Here the question is which of 9 films with (010) faces reaches an ionisation energy of 5.596 eV, within 0.090 eV. We answer it by calculating one candidate after another with LDA in CP2K. The crystal structures rest on a relaxation with r2SCAN, carried out before the present calculations. For each candidate, earlier calculations already provide the band gap. The following table summarises these values.

\begin{tabular}{lrrr}
\hline
candidate & crystal structure & film & band gap (eV) \\
\hline
TlAgSe(010) & Pnma & 11.5 Å & 0.876 \\
KCSN(010) & Pbcm & 6.6 Å & 4.225 \\
Al2GaInN4(010) & Cm & 6.5 Å & 1.598 \\
Ti2N2O(010) & Cc & 5.1 Å & 1.611 \\
Sc4AlInN6(010) & C2/m & 9.4 Å & 1.018 \\
Al5SbAs3P(010) & Cm & 8.1 Å & 1.192 \\
CdBiS2Br(010) & C2/m & 6.0 Å & 0.816 \\
MgCd2C3N6(010) & C2/m & 10.3 Å & 2.202 \\
Sc3AlN4(010) & C2/m & 7.7 Å & 0.547 \\
\hline
\end{tabular}

Earlier results indicate that, within films with (010) faces, the ionisation energy is mostly higher where the band gap is larger. This trend guides the selection. We begin with Ti2N2O(010) and obtain 6.278 eV. Too high, so we pick a crystal with a smaller band gap. The choice is CdBiS2Br(010), at 0.816 eV, which gives 5.758 eV. From the last two results, a linear estimate places the target at a band gap of about 0.568 eV. We choose Sc3AlN4(010), whose band gap of 0.547 eV is nearest, and obtain 3.768 eV. The search finds no crystal that meets the target. Its rule and the data collected so far limit the band gap of the wanted crystal to the range from 0.547 eV to 0.816 eV, but the list of untried candidates contains none in that range. CdBiS2Br(010) gives the nearest value, 5.758 eV.